## Candidates among crystals that contain silicon for a wanted bulk modulus

The target was a bulk modulus of 101.56 GPa, within 7.00 GPa. The candidates were 13 crystals that contain silicon. I calculated one at a time, with PBE in SIESTA 5.4.2.

The table lists the volume per atom of every candidate. These values come from earlier calculations.

\begin{tabular}{lr}
\hline
candidate & volume per atom (Å³) \\
\hline
RuSi (CsCl type) & 12.8 \\
Si2Sn (P-3m1) & 25.6 \\
ZnSiSb2 (R3m) & 29.4 \\
Si3N4 (I-43d) & 9.9 \\
ZrSiO4 (F-43m) & 23.9 \\
Mg2SiSnO6 (R3) & 10.5 \\
NiSi2 (fluorite) & 13.6 \\
CoPtSi (half-Heusler) & 14.0 \\
TiPdSi (half-Heusler) & 17.0 \\
TaNiSi (half-Heusler) & 15.2 \\
CoPtSi2 (Pmc2\_1) & 13.6 \\
Si3C (P-4m2) & 15.1 \\
Si3Sn (P3m1) & 24.2 \\
\hline
\end{tabular}

The choice follows a trend seen for crystals that contain silicon: where the volume per atom is larger, the bulk modulus is mostly lower.

1. I started with Si3C, which gave 120.92 GPa.
2. The result was above the target. So I went to a larger volume per atom and chose TiPdSi (17.0 Å³). That gave 152.37 GPa.
3. The result for TiPdSi moved away from the target, against the rule of thumb. So volume per atom isn't all that counts. I carried on with the search. To bring the value down, the search turns to ZrSiO4, which has a larger volume per atom of 23.9 Å³. Its result is 103.32 GPa.

That matches 101.56 GPa within the tolerance. This is the one. It took three runs.